Calculations with LDA in CP2K, one candidate at a time, should find which of 11 crystals of 5 elements has a band gap of 0.645 eV within 0.100 eV. A relaxation with HSE06 precedes these calculations and supplies the structures. Each candidate comes with a known mean atomic mass, as listed below:

| candidate | mean atomic mass (u) |
|---|---|
| Na2InH4O4F (P4/nmm) | 20.7 |
| CdAg2GeSe2S2 (Fmm2) | 77.9 |
| Al2GaInCu4O8 (C2/m) | 38.8 |
| Al2B4Sb2As3P (Cm) | 49.7 |
| Cu4Se3C4SN4 (R3m) | 39.2 |
| Na2InH4IO4 (P4/nmm) | 29.6 |
| ZnAg2GeSe2S2 (Fmm2) | 72.0 |
| Al6Ag2AsP3Te4 (Fmm2) | 66.0 |
| MgAg2GeSe2S2 (Fmm2) | 66.8 |
| Cu2SeC2SN2 (Pm) | 36.3 |
| Al3AgAsPTe2 (I2_12_12_1) | 68.7 |

Among crystals of 5 elements, a higher mean atomic mass mostly goes with a smaller band gap, as earlier results show. The search uses this to choose its candidates.

The search starts with Na2InH4IO4, whose band gap comes out as 3.006 eV. The result lies above the target. We therefore turn to ZnAg2GeSe2S2, whose mean atomic mass of 72.0 u is higher, and obtain 0.000 eV. From a straight line through the last two results, the target corresponds to a mean atomic mass of about 62.9 u. Of the crystals left, Al6Ag2AsP3Te4 (66.0 u) fits best and returns 0.571 eV. This crystal is therefore the one the search looks for.